## Finding the biaxial strain in the (110) plane that gives MgF2 (rutile) a target minimum direct gap

The aim of this search is to find the biaxial strain in the (110) plane at which the minimum direct gap of MgF2 (rutile) reaches 6.603 eV, within 0.020 eV. Each run is a PBEsol calculation in FLEUR. The calculations start from structures that were relaxed earlier with r2SCAN. Runs are available only at the following settings: 0, +1, +2 and +3 %.

A first run is made at 0 %. It gives 6.961 eV.

The first run used the setting at one end of the available range, and its result was too high. Only settings on one side of it remain, so the next run uses +2 %, which gives 6.729 eV.

A linear estimate from the last two results places the target near +3.1 %. The next run is therefore at +3 %, the closest setting available, and it gives 6.615 eV.

The search is complete after three runs, because this value is within the tolerance.

The runs discussed so far appear below, listed in the order in which they were made.

| strain (%) | minimum direct gap (eV) |
|---|---|
| 0 | 6.961 |
| 2 | 6.729 |
| 3 | 6.615 |